The biaxial strain in the (110) plane needed for a chosen strain normal to the plane in MnFeNi9Pt (P4mm)

For MnFeNi9Pt (P4mm), which biaxial strain in the (110) plane brings the strain normal to the plane to -1.89 %, within 0.20 %? We calculate it with SevenNet-0, using SevenNet. The available runs are at -2, -1, +1 and +2 % only.

Starting from -1 %, we obtain 1.07 %.

So far the result is too high. The physics helps here: a crystal that is stretched in a plane usually gets thinner across it. Following that, we run +2 % and obtain -1.86 %.

This is close enough to -1.89 %, within the tolerance. The search ends after two runs.